The aim is to find the number of layers at which the ionisation energy of PbBr2 (R-3m) reaches 7.63 eV within 0.01 eV. Each run uses HSE06 in the unnamed code. Before these calculations, the structures were relaxed with rVV10. Only the settings 1, 2, 3 and 5 layers are available for calculation.

At 1 layer, the first run yields 7.75 eV. At the starting setting, which lies at one end of the range, the value came out too high. All remaining candidates lie on one side of this setting. Of these, 3 layers was run next. Its result is 7.58 eV. The runs at 1 layer and 3 layers lie on either side of the target. The next run, at 2 layers, gives 7.63 eV. This is within the tolerance. The search is complete.